This entry documents a search for the biaxial strain in the (111) plane at which Mg3P2 (Pn-3m) attains a strain normal to the plane of -0.81 % (tolerance 0.08 %), using PBE in VASP 6.6.1. Calculations are available only at the following settings: -1.5, -0.75, +0.75 and +1.5 %.

At +0.75 %, the initial calculation yields -0.42 %. As a crystal that is stretched in a plane usually gets thinner across it, and the value obtained so far was too high, the search continued with +1.5 %. The result was -0.85 %. This value lies within the tolerance of the target, and the search stops after two runs. For reference, interpolation between the runs gives about +1.430 % for exactly -0.81 %.